To find the biaxial strain in the (110) plane that gives TaCu3S4 (P-43m) a density of 5.210 g/cm³ within 0.020 g/cm³, I ran PET-MAD-S 1.6 calculations in UPET. Settings other than -3, -1.5, 0, +1.5 and +3 % cannot be run.

The first run, at 0 %, gives 4.999 g/cm³.

The value so far is too low. Since stretching a crystal usually lowers its density, the next run was -3 %, which gave 5.198 g/cm³. The result is within the tolerance. The search is finished after two runs.